Using PET-OMAD-S in UPET, runs at several settings of the strain along [1-100] under uniaxial stress are made until the uniaxial stress of SiC (R3m) lies within 0.7 GPa of -3.5 GPa. The available settings are limited to -1.5, -0.75, +0.75 and +1.5 %.

We start at +1.5 %, which gives 6.5 GPa.

It is known that more stretching needs more tensile stress. With the value so far too high, the search moves to -0.75 %, which yields -3.4 GPa. The target value -3.5 GPa is reached within the tolerance, which ends the search.